## Search over pressure for a set lattice parameter a of GaIn5Sb6 (P3m1)

The question is which pressure brings the lattice parameter a of GaIn5Sb6 (P3m1) to 4.3776 Å, within 0.0100 Å. Calculations with PET-OMAD-S+D3(BJ) in UPET answer it. The available settings are 0, 2, 4, 6 and 8 GPa. No others can be run.

At 6 GPa, the first result is 4.3297 Å. So far the result is too low. Since pressure usually shortens the lattice parameters, the next setting is 2 GPa. It gave 4.4254 Å.

A straight line through the last two runs reaches the target near 4.0 GPa. The nearest available setting is 4 GPa. It gives 4.3736 Å. This meets the target of 4.3776 Å within the tolerance. The search stops after three runs.